Finding the biaxial strain in the (001) plane that gives Al3Ag (C2/m) the density we want

We want the biaxial strain in the (001) plane at which the density of Al3Ag (C2/m) reaches 4.64 g/cm³, within 0.01 g/cm³, and we find it with EAM calculations in LAMMPS 22 Jul 2025. We can only run calculations at -1.6, -0.8, 0, +0.8 and +1.6 %, so those are the settings we have to work with.

The first run, at 0 %, gives 4.71 g/cm³.
Right now we are too high. Here the physics helps: stretching a crystal usually lowers its density. That points us to +0.8 %, which gives 4.67 g/cm³.
A straight line through our last two results says about +1.40 %. We pick +1.6 %, the setting nearest to it, and get 4.64 g/cm³.
Close enough: the result sits within the tolerance, so the search ends here.

Here are all the runs we just went through, in the order we made them.

```
strain (%)  density (g/cm³)
0                      4.71
0.8                    4.67
1.6                    4.64
```